**Controlling the band gap of BN (P-6m2) through the share of B replaced by Ga**

We searched for the share of B replaced by Ga that brought the band gap of BN (P-6m2) to 1.6 eV, within 0.2 eV, using r2SCAN+rVV10 calculations performed with VASP 6.6.1. The grid of settings comprised 0, 33.3, 66.7, 83.3 and 100 % only.

Starting at 33.3 %, we obtained 3.8 eV. A second run was needed to determine the direction, because the value was too high. At 83.3 % it gave 2.2 eV.

The last step had moved in the right direction but not far enough, so the next run was made further on, at 100 %. It gave 1.7 eV. This was within the tolerance, and the search ended.